We now ask which of 11 crystals of space group R3 has a Young's modulus of 74.19 GPa, within 8.00 GPa. The Young's modulus is calculated with SevenNet-0 in SevenNet 0.13.0, one candidate at a time.

Before starting, it helps to recall the formation energy of the candidates, known from earlier calculations:

| candidate | formation energy (eV/atom) |
|---|---|
| GaIn2BiO6 | −1.52 |
| Pd4SeS7 | −0.21 |
| Sc2AlRuO6 | −2.68 |
| Ni4Si3Ge | −0.39 |
| CsKHfH6O6 | −1.74 |
| Ga5InP6 | −0.38 |
| HfZn2SnO6 | −2.11 |
| YScAl2O6 | −3.28 |
| LiTi2InO6 | −2.59 |
| HfZn2GeO6 | −2.10 |
| HfZn2PbO6 | −1.85 |

Among crystals of space group R3, a higher formation energy has mostly gone together with a lower Young's modulus in earlier results. This helps us decide which candidate to try next.

Our starting candidate is HfZn2SnO6. Its Young's modulus turns out to be 181.86 GPa. The result is above the target. We therefore choose a candidate with a higher formation energy, namely Ni4Si3Ge at −0.39 eV/atom, and obtain 68.83 GPa. This is close enough to the target, so we have found the crystal in question.